The band gap of LaYAl2O6 (I-42m) as a function of biaxial strain in the (001) plane

The aim is to determine at which biaxial strain in the (001) plane the band gap of LaYAl2O6 (I-42m) reaches 3.416 eV, within 0.020 eV. This is addressed with calculations at the PBE level in SIESTA. Prior to these calculations, the structures had been relaxed with PBEsol. Calculations are available only at -3.6, -2.4, -1.2 and 0 %.

A first calculation at 0 % yields 3.686 eV.

A value that is too high at the very edge of the range leaves only one direction open. Accordingly, −1.2 % is tried next, with a result of 3.565 eV.

A straight line through the last two runs reaches the target at about −2.7 %. The nearest available setting lies at −2.4 %, where the result is 3.405 eV.

With this result inside the tolerance, the search is complete after three runs.